This record follows a search for the biaxial strain in its plane that brings the film height of ReMo2Se3S3 (single layer) to 3.303 Å, within 0.004 Å. All runs used PET-MAD-S 1.6 in UPET. Calculations are available only at the following settings: -1.5, -0.75, 0, +0.75 and +1.5 %.

A first calculation at 0 % yields 3.345 Å.

This value is too high. With only one run we cannot tell in which direction to move, so we try +1.5 % next and get 3.305 Å.

That is close enough to the target of 3.303 Å, and the search ends after two runs.